The task is to tune the pressure for Al12NiAgRh2 (I4/mmm) until its lattice parameter c is 29.7372 Å, give or take 0.0300 Å. Each run is a PBEsol calculation in VASP. Only 0, 2, 4, 6 and 8 GPa can be used as settings.

At 0 GPa, the first run gives 30.0411 Å. So far the value is too high. Physics helps here: pressure usually shortens the lattice parameters. The next run therefore uses 2 GPa and gives 29.8764 Å.

Draw a straight line through the last two points. It hits the target near 3.7 GPa. The next run is at 4 GPa and gives 29.7238 Å. This is within the tolerance. The search ends after three runs.